### Finding a crystal with a chosen mean nearest-neighbour distance among crystals that contain antimony

Which of 12 crystals that contain antimony has a mean nearest-neighbour distance of 2.80 Å, within 0.02 Å? To find out, we calculate the mean nearest-neighbour distance of one candidate after another with PBEsol in the unnamed code. To guide the choice, the table below gives the known mean atomic mass of every candidate.

| candidate | mean atomic mass (u) |
|---|---|
| BaSb (P-6m2) | 130 |
| Ga8Sb7P (F-43m) | 90 |
| ScGe2SbTe5 (Cm) | 106 |
| GaSbP2 (P3m1) | 63 |
| Al2Ga2Sb2PN (P2) | 60 |
| YInPt2Sb (P4/nmm) | 143 |
| GaAlSb2 (P3m1) | 85 |
| Ba2SrPt3Sb3 (R32) | 146 |
| La2AgAuSb4 (P-4m2) | 134 |
| In2BiSb (R3m) | 140 |
| InSb (Pmna) | 118 |
| Y2AgAuSb4 (P-4m2) | 121 |

In earlier results for crystals that contain antimony, crystals with a higher mean atomic mass were mostly found to have a larger mean nearest-neighbour distance. This is taken into account when selecting the next candidate.

The search begins with InSb. Its calculated mean nearest-neighbour distance is 3.00 Å.

That is above the target, so we choose Ga8Sb7P, whose mean atomic mass of 90 u is lower. It gives 2.56 Å.

Following a straight line through the last two results, the target should lie near a mean atomic mass of 105 u. The closest remaining candidate, ScGe2SbTe5 at 106 u, gives 2.81 Å.

This crystal is the one sought, and the search ends with three runs in total.